Crystals that contain selenium: search by density

The goal is a density of 6.1 g/cm³, within 0.1 g/cm³, among 10 crystals that contain selenium. We calculate candidates one by one with HSE06 in VASP 6.6.1.

For each candidate we already know the mean atomic mass, as listed below.

```
candidate          mean atomic mass (u)
Zn3CdSe4 (P-4m2)                  78.05
CuAgHgSiSe4 (I-4)                 89.50
CaMgInAgSe4 (I-4)                 75.37
Zn3HgSe4 (P-4m2)                  89.08
HgSe (wurtzite)                  139.78
Al2CuAuSe4 (I-4)                  78.80
Zn5HgSe2S4 (P3m1)                 67.81
Al2Ag2TeSe3 (C2)                  79.28
HgPbSeS (P3m1)                   129.71
MgZnSe2 (Pmc2_1)                  61.91
```

Earlier results for crystals that contain selenium suggest a rule of thumb. If the mean atomic mass is higher, the density is mostly higher as well, and this steers the search.

We start with HgPbSeS, which gives 6.6 g/cm³.

We need a lower result, so we take Zn3HgSe4, with a lower mean atomic mass of 89.08 u. The calculation gives 6.0 g/cm³.

The search therefore ends with this crystal as the one we are looking for.